Here the question is at which biaxial strain in the (0001) plane the strain normal to the plane of LaIr3 (R-3m) comes to -1.2 % (within 0.1 %). Calculations with PBEsol in the unnamed code provide the answer. Runs are available at -1.6, -0.8, +0.8 and +1.6 % and at no other settings.

A first run at -0.8 % returns 0.6 %.

The value so far is too high. Since a crystal that is stretched in a plane usually gets thinner across it, the next run moved to +1.6 %, which gave -1.2 %.

This meets the target of -1.2 % within the tolerance, which concludes the search.